We want the biaxial strain in the (001) plane at which the mean nearest-neighbour distance of GaCdCu (Pmmm) comes to 2.5657 Å, give or take 0.0020 Å. Calculations with PET-MAD-S 1.6 in UPET should tell us. For this study, runs are limited to -2.25, -1.5, -0.75 and 0 %, with nothing in between.

First up is -2.25 %, giving 2.5311 Å. So far the result is too low. We know that stretching a crystal usually moves its atoms apart, so that points to -1.5 % as the next setting. It gives 2.5462 Å. A straight line through the last two runs reaches the target at about -0.53 %. The nearest available setting is -0.75 %, which gives 2.5559 Å. A linear estimate from the last two points puts the target near +0.01 %, so we run the closest setting, 0 %, and get 2.5661 Å. Close enough to the target of 2.5657 Å, so we are done after four runs.

To keep things easy to follow, all runs so far are collected below in the order they were done.

```
strain (%)	mean nearest-neighbour distance (Å)
-2.25	2.5311
-1.5	2.5462
-0.75	2.5559
0	2.5661
```